Target: a volume per atom of 15.50 Å³ for HfTa3Si4 (Pmma), within 0.03 Å³. The pressure is varied in LDA runs with VASP. We can run at 0, 1.5, 3 and 6 GPa only.

The search starts at 0 GPa, which gives 15.61 Å³.

Pressure lowers the volume per atom. With the current value too high, the next setting is 3 GPa, which yields 15.34 Å³.

A straight line through the two latest runs hits the target at about 1.2 GPa. At 1.5 GPa, the nearest available setting, the result is 15.48 Å³.

This is within tolerance of the target, so the search ends.

The runs described above are listed below in the order they were made.

```
pressure (GPa)  volume per atom (Å³)
0                              15.61
3                              15.34
1.5                            15.48
```